### Matching a wanted band gap within a set of crystals that contain zinc

Here we have 13 crystals that contain zinc. We want one whose band gap is 2.23 eV, give or take 0.09 eV. The runs use HSE06 in VASP, one candidate at a time. Below is the formation energy of each candidate, as found in earlier calculations.

```
candidate   structure  formation energy (eV/atom)
Zn3CuS4         P-43m                     -0.6625
ZnIn2Se3S          Cm                     -0.7336
Sc2ZnO4           R3m                     -3.0429
ZnAlAsSe          R3m                     -0.7515
Mg2ZnCdO4        P3m1                     -1.9890
Zn3Cd2Se4S        R3m                     -0.8097
Zn4CdTeSe4        R3m                     -0.7529
ZnSiSbAs           C2                     -0.1336
CsZnAs          P-6m2                     -0.5162
Mg2ZnCdSe4      I-42m                     -1.1086
ZnBeGeSnP4       Aem2                     -0.2241
MgZn3Cd2S6       P31m                     -0.9539
ZnInAsTe          R3m                     -0.4785
```

For crystals that contain zinc, earlier results link formation energy and band gap. Where the formation energy is higher, the band gap is mostly smaller. This helps us pick candidates.

1. The first candidate is Zn3CuS4. Its band gap comes out as 0.00 eV.
2. The value is below the target. Next comes Mg2ZnCdO4, whose formation energy is lower at -1.9890 eV/atom. The result is 2.27 eV.

This crystal meets the target of 2.23 eV. The search ends after two runs.